Using PET-MAD-S 1.6 in UPET, the transverse speed of sound is calculated for candidates from 8 crystals of four elements in turn until one lies within 0.1 km/s of 5.5 km/s.

For each candidate, the mean atomic mass is available in advance:

```
candidate    structure  mean atomic mass (u)
Y2Sc5AlN8       P4/mmm                    34
AlAgPt2F12         P-1                    47
Al2Ga3InN6        P31m                    38
AlGa2As2P         P3m1                    58
Mg2Cu4Se3S3       P3m1                    53
InCuAgAu          P3m1                   121
HfTiSiC         Pmc2_1                    67
Ga2InBi2P         P3m1                   117
```

The candidates are crystals of four elements. For such crystals of four elements, earlier results link a higher mean atomic mass with a lower transverse speed of sound in most cases. The choice relies on this link.

1. For the first candidate, AlAgPt2F12, the transverse speed of sound comes out as 1.7 km/s.
2. To bring the value up, Y2Sc5AlN8 is calculated next, with a lower mean atomic mass of 34 u. It yields 5.5 km/s.

With this result the target of 5.5 km/s is met, and the search stops after two runs.